We want to know at what thickness of a hydrogen-capped film with (110) faces the ionisation energy of SiC (zinc blende) comes to 5.146 eV, give or take 0.005 eV. To find out, we run PBEsol in GPAW. The crystal structures had been relaxed with PBE before these calculations. The available settings are 6.2, 9.2, 12.3 and 15.4 Å. Nothing in between can be computed.

At 12.3 Å, our first calculation gives 5.048 eV. Too low so far. To see which way the value moves, we try 15.4 Å and get 5.038 eV.

Wrong direction. The next setting, 6.2 Å, lies on the other side and gives 5.144 eV. This value is close enough to the target, and we stop after three runs.